Target minimum direct gap in crystals of two elements

Using LC-ωPBE in VASP 6.6.1, the minimum direct gap is calculated for candidates from 8 crystals of two elements in turn until one lies within 0.3 eV of 14.1 eV. The crystal structures were relaxed with HSE06+D3 before these calculations. For each candidate, the mean atomic mass is available in advance:

| candidate | mean atomic mass (u) |
|---|---|
| TiS3 (P2_1/m) | 36 |
| SiF4 (C2/c) | 21 |
| GeF4 (C2/c) | 30 |
| CO2 (rutile) | 15 |
| CF4 (C2/c) | 18 |
| SnF4 (C2/c) | 39 |
| SF6 (Im-3m) | 21 |
| PbF4 (C2/c) | 57 |

The candidates are crystals of two elements. For such crystals of two elements, earlier results link a higher mean atomic mass with a smaller minimum direct gap in most cases. The choice relies on this link.

1. The search starts with SnF4, which gives 10.5 eV.
2. To bring the value up, SiF4 is calculated next, with a lower mean atomic mass of 21 u. It yields 16.2 eV.
3. On a linear estimate, the target corresponds to a mean atomic mass of about 28 u. Among the candidates not yet tried, GeF4 is closest with 30 u. Its result is 14.2 eV.

The result matches the target of 14.1 eV within the tolerance, so this crystal is the one sought.